**Finding a target band gap within crystals that contain gallium**

I look among 11 crystals that contain gallium for one with a band gap of 0.66 eV within 0.06 eV, calculating each candidate in turn with LDA (VWN) in FLEUR MaX-R8.1. Before these calculations, the structures were relaxed with PBEsol.

Each candidate's mean atomic mass is known beforehand and appears below.

```
candidate,mean atomic mass (u)
Ga3AlAs4 (P-4m2),66.98
AlGaInP3 (P3m1),50.74
GaInSb2 (P3m1),107.02
GaBSbN (P3m1),54.08
YGa5Co (P4/mmm),70.92
Ga2AsP (R3m),61.34
Ti2Ga (P6_3/mmc),55.15
Al3GaH12 (R-3m),10.17
Al3GaP4 (P-43m),34.32
GaInSbP (P3m1),84.32
GaAgO2 (P6_3/mmc),52.40
```

Earlier results for crystals that contain gallium show that those with a higher mean atomic mass mostly have a smaller band gap. I used this to choose among the candidates. My first calculation is for YGa5Co and gives 0.00 eV. The last result falls short, so I turn to AlGaInP3, whose mean atomic mass of 50.74 u is lower. This gives 0.97 eV. A linear estimate gives a mean atomic mass of about 57.19 u. The nearest remaining candidate is Ti2Ga with 55.15 u, and its result is 0.00 eV. The result is too low. I move to a lower mean atomic mass and try GaAgO2 (52.40 u), which gives 0.70 eV. So this crystal is the one I was looking for, found after four runs.